**Tuning the minimum direct gap of ZnCdTe2 (P-4m2) by adjusting the biaxial strain in the (001) plane**

The target is a minimum direct gap of 0.990 eV for ZnCdTe2 (P-4m2), to within 0.002 eV. Runs with PBEsol in Elk 10.4.9 at different values of the biaxial strain in the (001) plane are used to locate it. The crystal structures used here had been relaxed beforehand with LDA. Only the settings 0, +1.2, +2.4 and +3.6 % were available for the runs.

A first calculation at +3.6 % gives a value of 0.870 eV. Since the value from the first run is too low and that run already used the end of the range, every remaining candidate lies on one side. The next candidate, +1.2 %, gives 0.991 eV.

Since this matches the target of 0.990 eV within the tolerance, no further runs are needed. An interpolation between the calculated points places the exact value of 0.990 eV near +1.22 %.